For Ba2Na2H3F3 (P-4m2), we look for the pressure that gives a lattice parameter c of 8.25 Å within 0.03 Å, using PET-OMat-S calculations in UPET 0.3.1. We restrict the calculations to the settings 0, 3, 6 and 12 GPa, since the setup admits no others.

Starting at 0 GPa, we find 8.62 Å.

So far the value is too high. We know that pressure usually shortens the lattice parameters. The next run therefore uses 6 GPa and returns 8.24 Å.

The value falls within the tolerance. We stop the search.